Which of these 10 crystals of space group I-4 has a band gap of 3.30 eV, within 0.10 eV? We find out by calculating band gap for one candidate after another with PBEsol in the unnamed plane-wave code. For each candidate, the mean nearest-neighbour distance is already known from earlier calculations, as shown in the table.

| candidate | mean nearest-neighbour distance (Å) |
|---|---|
| La2NbVO8 | 1.90 |
| GaAuSnS4 | 2.34 |
| TaWSi2C4 | 1.94 |
| Sc2TaVO8 | 1.87 |
| MnCuAgSiTe4 | 2.58 |
| SnSiO4 | 1.68 |
| Ga2CdSe4 | 2.45 |
| Li2GaInS4 | 2.34 |
| SiGe5N8 | 1.81 |
| In5As4P | 2.59 |

In crystals of space group I-4, the trend from earlier results is that the band gap is mostly smaller where the mean nearest-neighbour distance is larger. We'll let that guide the choice.

We begin with In5As4P and get a band gap of 0.00 eV. This is too low. A crystal with a smaller mean nearest-neighbour distance is next. This is SnSiO4, with a mean nearest-neighbour distance of 1.68 Å. It gives 3.28 eV. This one meets the target of 3.30 eV within the tolerance, which makes it the crystal we were after.